## Selecting among crystals that contain magnesium by mean nearest-neighbour distance

Among 14 crystals that contain magnesium, one with a mean nearest-neighbour distance of 2.0220 Å, within 0.0400 Å, is wanted. Calculations with PW91 in SIESTA 5.4.2 treat one candidate at a time.

We know the mean atomic mass of all candidates beforehand. It is given in the table.

<table>
<tr><th>candidate</th><th>structure</th><th>mean atomic mass (u)</th></tr>
<tr><td>Mg3ZnO4</td><td>Amm2</td><td>25.3</td></tr>
<tr><td>MgCdAuSn</td><td>F-43m</td><td>113.1</td></tr>
<tr><td>MgCdTeS</td><td>P3m1</td><td>74.1</td></tr>
<tr><td>Mg6ZnCdO8</td><td>Cm</td><td>28.2</td></tr>
<tr><td>Mg2ZnCdO4</td><td>P4/mmm</td><td>36.3</td></tr>
<tr><td>Mg6ZnS7</td><td>R-3m</td><td>31.1</td></tr>
<tr><td>Mg3As2</td><td>P-3m1</td><td>44.6</td></tr>
<tr><td>Mg2Zn2GeO5</td><td>R3m</td><td>33.2</td></tr>
<tr><td>MgZrAl2O6</td><td>P4/mmm</td><td>26.5</td></tr>
<tr><td>LaMg2TaO6</td><td>R-3</td><td>46.4</td></tr>
<tr><td>Mg5Zn3O8</td><td>R3m</td><td>27.9</td></tr>
<tr><td>MgPtAs2</td><td>R3m</td><td>92.3</td></tr>
<tr><td>La6MgPb</td><td>Cm</td><td>133.1</td></tr>
<tr><td>Mg2ZnO3</td><td>Immm</td><td>27.0</td></tr>
</table>

The choice is guided by a trend seen in earlier results for crystals that contain magnesium. In these, the mean nearest-neighbour distance is mostly larger where the mean atomic mass is higher. A first calculation for MgCdTeS gives a mean nearest-neighbour distance of 2.5890 Å. Since the value is too high, the next candidate should have a lower mean atomic mass. For Mg6ZnCdO8 (28.2 u), the result is 2.0123 Å. The result falls within the tolerance around the target. This crystal is therefore the one looked for, found after two runs.